The question is at which biaxial strain in the (001) plane the in-plane stress of TiSnPb2O6 (Pmm2) comes to -2.382 GPa, within 0.300 GPa. The runs use PBEsol in VASP. Calculations can be done at -1.5, -0.75, +0.75 and +1.5 % and at no other setting.

The first run, at -1.5 %, gives -3.042 GPa. The value so far is too low. Since more stretching needs more tensile stress, the next setting is +0.75 %. It gives 1.800 GPa. Between -1.5 % and +0.75 % the value crosses the target. A run at -0.75 % follows and gives -1.686 GPa. Between -1.5 % and -0.75 % there is no further setting. The target -2.382 GPa lies between their results. Neither is within the tolerance. We report -1.5 % as the closest, with -3.042 GPa. A straight line through the two results gives about -1.13 %.